We search for the biaxial strain in the (111) plane at which the mean nearest-neighbour distance of BP (zinc blende) reaches 1.914 Å within 0.003 Å, computing each run with PBEsol in GPAW 26.7.0. The setup permits runs at -4.5, -3, -1.5 and 0 %. No intermediate or further settings enter the calculation.

The first run, at 0 %, gives 1.958 Å.

So far the value is too high. We know that stretching a crystal usually moves its atoms apart. The next run therefore uses -1.5 % and returns 1.936 Å.

From a linear estimate through the last two points, the target lies at about -3.0 %. At the nearest setting, -3 %, we find 1.915 Å.

The result meets the target of 1.914 Å within the tolerance, so the search stops here.